This search asks which biaxial strain in the (001) plane gives Sr2HfTiO6 (P4/mmm) a density of 6.55 g/cm³, to within 0.01 g/cm³. Each step is a PET-MAD-S 1.6 calculation in UPET 0.3.1. Each candidate setting must come from this list: -2.4, -1.6, -0.8 and 0 %.

The search opens at 0 % with a result of 6.39 g/cm³.

The current value is too low. It is known that stretching a crystal usually lowers its density, so the search shifts to -0.8 % and finds 6.47 g/cm³.

A linear estimate places the target around -1.60 %. We take the nearest setting, -1.6 %, and obtain 6.55 g/cm³.

This one is within the tolerance, and the search finishes.